Target: a lattice parameter a of 4.748 Å for Cr3Pt (Pm-3n), within 0.020 Å. Variable: share of Cr replaced by W. Method: PBEsol in the unnamed plane-wave code. The available settings are limited to 0, 33.3, 50, 83.3 and 100 %.

The first run, at 83.3 %, gives 4.937 Å. The value is too high, and one run does not show the direction. A second run at 50 % gives 4.820 Å.

The last two runs, joined by a straight line, put the target near 30 %. The run at 33.3 %, the closest setting available, gives 4.759 Å. The target is 4.748 Å, and this result is within tolerance. The search ends after three runs.

Runs, in order of execution:

| share replaced (%) | a (Å) |
|---|---|
| 83.3 | 4.937 |
| 50 | 4.820 |
| 33.3 | 4.759 |